The aim is to find the pressure at which Ta2Nb3N5 (C2/m) has a lattice parameter b of 3.061 Å, to within 0.001 Å. Calculations use SevenNet-l3i5 in SevenNet. The choice of setting is limited to 0, 4, 8, 12 and 16 GPa.

First run: 8 GPa, giving 3.074 Å. The value so far is too high. Since pressure usually shortens the lattice parameters, the next setting is 12 GPa. It gives 3.067 Å. A linear estimate from the last two runs puts the target near 15.4 GPa. We run at 16 GPa, the closest setting, and get 3.061 Å. The result meets the target of 3.061 Å within the tolerance. The search ends after three runs.